# Finding a crystal with the wanted electron affinity among films with (010) faces

The goal is an electron affinity of 4.053 eV, within 0.060 eV, among 10 films with (010) faces. We calculate candidates one by one with PBE in VASP.

Earlier calculations give the band gap for every candidate, as the following table shows.

| candidate | crystal structure | film | band gap (eV) |
|---|---|---|---|
| GaIn2SbAs2(010) | Imm2 | 6.5 Å | 0.3 |
| Al3InSb2P2(010) | Cm | 6.3 Å | 0.4 |
| Sb2Te2S(010) | C2/m | 6.2 Å | 0.3 |
| LaLuO3(010) | P2_1/m | 7.5 Å | 2.9 |
| AlBN2(010) | Cm | 5.3 Å | 1.9 |
| BaI2(010) | Pnma | 8.2 Å | 3.7 |
| MgSiP2(010) | Pna2_1 | 12.1 Å | 1.7 |
| Ge2TeS(010) | Cm | 12.1 Å | 0.9 |
| TaNbO5(010) | Cm | 5.8 Å | 2.5 |
| MgZnCd2Te4(010) | Cm | 11.5 Å | 1.6 |

Earlier results for films with (010) faces suggest a rule of thumb. If the band gap is larger, the electron affinity is mostly smaller, and this steers the search. The first candidate is Al3InSb2P2(010), and its electron affinity comes out as 4.822 eV. The result is too high. Next comes MgZnCd2Te4(010), whose band gap is larger at 1.6 eV, and it yields 3.813 eV. Too low, so we pick Ge2TeS(010), with a smaller band gap of 0.9 eV, and get 4.054 eV. The search ends with Ge2TeS(010), which gives 4.054 eV.